The question is which of 12 crystals with the fluorite structure has a longitudinal speed of sound of 3.883 km/s, within 0.100 km/s. The longitudinal speed of sound is calculated for one candidate at a time with PET-OMAD-S in UPET.

From earlier calculations, the mean nearest-neighbour distance of each candidate is already known:

```
candidate  mean nearest-neighbour distance (Å)
SrF2                                      2.49
SiPb2                                     3.02
CaCl2                                     2.87
ZrO2                                      2.19
NiCu2                                     2.34
PtSn2                                     2.79
PbF2                                      2.55
CaF2                                      2.35
PdSn2                                     2.79
IrSn2                                     2.74
BaF2                                      2.67
PdGe2                                     2.59
```

In crystals with the fluorite structure, the mean nearest-neighbour distance and longitudinal speed of sound have tended to move in opposite directions in earlier results: a larger mean nearest-neighbour distance mostly means a lower longitudinal speed of sound. That guides the search. Starting with PdSn2, the calculated longitudinal speed of sound is 3.531 km/s. The value is below the target. A crystal with a smaller mean nearest-neighbour distance is needed, so I took IrSn2 (mean nearest-neighbour distance of 2.74 Å), and it gives 3.847 km/s. That is within tolerance, so this crystal is the answer to the search.